At which biaxial strain in the (11-20) plane does the volume per atom of MgZn3O4 (P3m1) come to 12.200 Å³, within 0.030 Å³? I answered this with optB88-vdW calculations in SIESTA 5.4.2. The available settings are -2.4, -1.2, 0, +1.2 and +2.4 %. No runs are possible between or beyond these values.

My first run was at -1.2 %. It gave 12.067 Å³. At this point the result was too low. It is known that stretching a crystal usually gives it more volume, and that told me which side to search on. The next setting was 0 %, with a result of 12.208 Å³. Since this lies within the tolerance, no further runs were needed. The search took two runs in total. Exactly 12.200 Å³ would be reached at about -0.07 %, by interpolation between the runs.